For ZrAl3 (I4/mmm), the biaxial strain in the (001) plane is varied until the density reaches 4.121 g/cm³, within 0.008 g/cm³. Each value comes from SevenNet-l3i5 in SevenNet. Runs are restricted to -2, -1, 0, +1 and +2 %, and no other settings can be requested.

The first run, at 0 %, gives 4.087 g/cm³. Stretching a crystal usually lowers its density. With the value so far too low, the search continues at -1 %, which yields 4.126 g/cm³. This matches the target of 4.121 g/cm³ within tolerance. The search stops after two runs. Exactly 4.121 g/cm³ would need about -0.87 %, interpolated from the runs.